## A beginner's guide to choosing among films with (100) faces by ionisation energy

We want to find, among 9 films with (100) faces, a crystal with an ionisation energy of 7.813 eV, allowing 0.100 eV either way. The ionisation energy is calculated for one candidate after another with LDA in GPAW 26.7.0. The geometry of each crystal comes from an earlier relaxation with r2SCAN, a separate method. From earlier calculations, we already know the band gap of each candidate. They are listed here.

```
candidate      crystal structure    film  band gap (eV)
BSbO4(100)                   I-4  12.0 Å          2.245
Ga3Sb2P(100)                Imm2   8.3 Å          0.806
GaTlSe2(100)              I4/mcm   4.0 Å          0.809
HfSnO4(100)                 Cmmm  10.2 Å          1.123
AlIn2As3(100)              I-4m2   4.2 Å          1.497
AlGa2As3(100)               Imm2  10.0 Å          0.763
Ga2O3(100)                  C2/m  17.9 Å          2.146
BaCdAsF(100)              P4/nmm   8.8 Å          0.813
SiO2(100)               P4_12_12   7.6 Å          5.758
```

A useful pattern from earlier results: among films with (100) faces, a larger band gap mostly comes with a higher ionisation energy. We will use this as a guide. Starting with HfSnO4(100), we get an ionisation energy of 7.589 eV. The result is below the target. Following the rule of thumb, we move to a larger band gap and choose AlIn2As3(100) (1.497 eV), which gives 5.388 eV. This is a reminder that a rule of thumb can fail: AlIn2As3(100) took us further from the target. The band gap is not the only factor, so we keep searching. We are below the target, so we go to SiO2(100), whose band gap of 5.758 eV is larger. This gives 7.878 eV. After three runs, we have our answer: SiO2(100), with 7.878 eV, meets the target of 7.813 eV.